The aim is to find the share of N replaced by C at which the distance to the site's neighbours of BN (wurtzite) reaches 1.591 Å, within 0.001 Å. This is determined by calculations with PBEsol in Quantum ESPRESSO. Calculations are available only at 0, 4.17, 6.25 and 12.5 %.

An initial calculation at 4.17 % resulted in 1.576 Å. A value below the target was obtained, and one run alone gives no direction, so 0 % was tried next, with the result 1.564 Å.

As the value moved away from the target, a setting on the opposite side, 6.25 %, was tried next, yielding 1.578 Å. From a straight line through the last two points, the target is expected at approximately 12.1 %, so the nearest available setting, 12.5 %, was used next, giving 1.591 Å. The target is thus reached at 12.5 %, with 1.591 Å, after four runs.

All runs described above are listed in the following table in the order in which they were carried out.

```
share replaced (%),mean distance to neighbours (Å)
4.17,1.576
0,1.564
6.25,1.578
12.5,1.591
```